Candidate search for a given minimum direct gap among crystals of space group P6_3/mmc

9 crystals of space group P6_3/mmc are candidates. Goal: minimum direct gap 1.80 eV within 0.07 eV. The minimum direct gap of each is computed in turn with r2SCAN in VASP. The crystal structures were relaxed beforehand with rev-vdW-DF2.

For each candidate the mean atomic mass is known in advance:

| candidate | mean atomic mass (u) |
|---|---|
| WS2 | 82.7 |
| WO2 | 71.9 |
| MoS2 | 53.4 |
| AlB2N3 | 15.1 |
| MoTe2 | 117.0 |
| WSe2 | 113.9 |
| BN | 12.4 |
| MoSe2 | 84.6 |
| WTe2 | 146.3 |

The choice relies on earlier results for crystals of space group P6_3/mmc: where the mean atomic mass is higher, the minimum direct gap is mostly smaller. The search begins with WO2, which gives 1.67 eV. The value is too low. MoS2, with a lower mean atomic mass of 53.4 u, comes next and gives 1.77 eV. This crystal is the one sought. Search complete.